**Finding the share of Si replaced by Pb that gives SiGe (zinc blende) a chosen volume per atom**

We seek the share of Si replaced by Pb at which SiGe (zinc blende) has a volume per atom of 22.5 Å³, within 0.6 Å³. The calculations use PBE in CP2K 2026.2. The search is limited to the settings 0, 25, 50, 75 and 100 %.

At 100 %, the first run yields 33.3 Å³.
An extreme setting was tried first. The value there is too high. Only one direction is left open. Setting 75 % is run next. It yields 30.1 Å³.
Draw a straight line through the last two points. It meets the target near 16 %. At 25 %, the closest setting, we get 24.4 Å³.
A linear estimate puts the target at about 8 %. The closest setting we can use is 0 %. This yields 22.1 Å³.
The target of 22.5 Å³ is met within the tolerance. The search stops here.